### Films that contain copper: a search by work function

Which of these 9 films that contain copper has a work function of 4.748 eV, within 0.030 eV? We calculate the work function for one candidate at a time, using PBEsol in GPAW 26.7.0.

Before we start, it helps to look at the mean nearest-neighbour distance of each candidate. These values come from earlier calculations:

```
candidate,crystal structure,film,mean nearest-neighbour distance (Å)
CuAu3Sn4(10-10),P-3m1,3.7 Å,2.6727
CdCuS2(11-20),P3m1,5.7 Å,2.2708
AlCuAg2(100),I-4m2,3.8 Å,2.6260
Mg2CuAu(110),–,"9 Å, Cu at the surface",2.6963
MgCuBi(110),half-Heusler,11.2 Å,2.6817
La2Al6NiCu(100),–,"8 Å, Ni at the surface",2.5590
Al4CuRu(100),P2_1/m,8.2 Å,2.4540
Al2CoCu3(11-20),R-3m,5.8 Å,2.3343
Al3NiCu2(10-10),P-3m1,14.3 Å,2.4753
```

We can use a trend seen in earlier results for films that contain copper. Those with a larger mean nearest-neighbour distance mostly have a smaller work function, which tells us where to look. For Al4CuRu(100), the first one we try, the work function is 4.464 eV. Too low. So we look for a smaller mean nearest-neighbour distance and choose Al2CoCu3(11-20), at 2.3343 Å. Its result is 4.504 eV. We are below the target, which points to a smaller mean nearest-neighbour distance. The next candidate is CdCuS2(11-20), with a mean nearest-neighbour distance of 2.2708 Å, and it gives 5.617 eV. Here the search comes to an end without a hit. To see why, look at the range: based on what we have computed and the rule behind the search, the mean nearest-neighbour distance should sit between 2.2708 Å and 2.3343 Å. Every candidate still left lies outside it. Of the crystals we did compute, Al2CoCu3(11-20) came closest, with 4.504 eV.